# Setting the minimum direct gap of FeSe2 (Pnnm) through the choice of biaxial strain in the (010) plane

Using SIESTA with WC, we change the biaxial strain in the (010) plane for FeSe2 (Pnnm) until its minimum direct gap lies within 0.01 eV of 0.65 eV. Calculations are limited to the settings -1, 0, +1 and +2 %.

Starting point: −1 %, giving 0.75 eV. The first run used an end setting of the range and its result was too high, so only settings on one side remain. The next is 0 %, which gives 0.73 eV.

Right direction, too small a step. The next run is further on, at +2 %, and gives 0.65 eV. The result is close enough to 0.65 eV, and the search ends here.